The question is which of 14 crystals of three elements has a volume per atom of 37.46 Å³, to within 0.50 Å³. Candidates are calculated one after the other with PBE in VASP 6.6.1.

The mean atomic mass is already known for every candidate. The table below lists it.

<table>
<tr><th>candidate</th><th>mean atomic mass (u)</th></tr>
<tr><td>Ca3MgN2 (R32)</td><td>28.8</td></tr>
<tr><td>NdPbI4 (F-43m)</td><td>143.2</td></tr>
<tr><td>MnCrAs (P4/nmm)</td><td>60.6</td></tr>
<tr><td>Hf3Si2F (P-6m2)</td><td>101.8</td></tr>
<tr><td>Ga4SbAs3 (P3m1)</td><td>78.2</td></tr>
<tr><td>GaInO2 (Amm2)</td><td>54.1</td></tr>
<tr><td>KTiNi4 (P4/mmm)</td><td>53.6</td></tr>
<tr><td>B2SbP3 (P6mm)</td><td>39.4</td></tr>
<tr><td>MgGa2O2 (P-3m1)</td><td>39.1</td></tr>
<tr><td>RbAl2O3 (P6/mmm)</td><td>31.2</td></tr>
<tr><td>Mg3Te2O (P4mm)</td><td>57.4</td></tr>
<tr><td>ZrTa2C2 (P4mm)</td><td>95.4</td></tr>
<tr><td>Y2Be2N (Immm)</td><td>42.0</td></tr>
<tr><td>Si3BTe2 (P4mm)</td><td>58.4</td></tr>
</table>

Earlier work on crystals of three elements links the mean atomic mass to the volume per atom. Where the mean atomic mass is higher, the volume per atom is mostly larger as well. This guides the selection.

1. For the first candidate, Si3BTe2, the volume per atom is 20.72 Å³.
2. The value falls short of the target, so the search moves to a higher mean atomic mass. The next candidate, Hf3Si2F, has 101.8 u. It yields 17.22 Å³.
3. With Hf3Si2F, the value moved away from the target instead of toward it. The mean atomic mass does not account for everything. The search is continued. Since the result is too low, a candidate with a higher mean atomic mass is chosen. NdPbI4 has a mean atomic mass of 143.2 u and gives 37.71 Å³.

This crystal is therefore the one sought, and the search ends.